**Finding the biaxial strain in the (0001) plane at which MnSnO3 (R3c) reaches a target volume per atom**

For MnSnO3 (R3c), we look for the biaxial strain in the (0001) plane that brings the volume per atom to 11.34 Å³, allowing a deviation of 0.04 Å³, and we do so by running rigid-ion Morse calculations in LAMMPS. The calculations, however, can be carried out only at -4.5, -3, -1.5 and 0 %, so any answer has to come from among these settings.

At 0 %, the first calculation gives a value of 11.81 Å³.

To correct a value that is too high, we use the fact that stretching a crystal usually gives it more volume. It points to −3 % as the next setting, for which we find 11.42 Å³.

The last step went in the right direction but not far enough, so we move further on, to −4.5 %. It gives 11.22 Å³.

Between the neighbouring settings −4.5 % and −3 % the result passes through the target of 11.34 Å³, but neither of them lands within the tolerance. The best we can offer is −3 %, at 11.42 Å³. A straight line through the two results suggests that the target corresponds to roughly −3.6 %.